### Finding a target mean nearest-neighbour distance among crystals that contain tin

We look for a mean nearest-neighbour distance of 2.1557 Å, within 0.0300 Å, among 11 crystals that contain tin. Each candidate is calculated separately. The method is MACE-MPA-0, the program MACE. For each candidate we already know the mean atomic mass:

```
candidate    structure  mean atomic mass (u)
GeSnO3            C2/c                    48
CaGe2Sn2         P-3m1                    85
HgSnS2            R-3m                    96
CoAgAu2Sn4        P2/m                   129
Hf3SnO8         P4/mmm                    65
Ge2Sn3C3           R3m                    67
Co2Cu3AgSn2       Amm2                    82
GaFe4Os2Sn        Amm2                    99
Ge3Sn             P3m1                    84
LiCdSn        P6_3/mmc                    79
MgSn2PbO6       P4/mmm                    56
```

Among crystals that contain tin, a higher mean atomic mass mostly goes with a larger mean nearest-neighbour distance. Earlier results show this. It guides our choice.

First we calculate LiCdSn. Its mean nearest-neighbour distance is 2.9777 Å. This is too high. So we pick a crystal with a lower mean atomic mass: GeSnO3, with 48 u. It gives 1.8537 Å. Linear estimate puts the mean atomic mass at about 56 u, so MgSn2PbO6 (56 u) is next. It gives 2.1845 Å. It is within the tolerance, so the search ends with this crystal.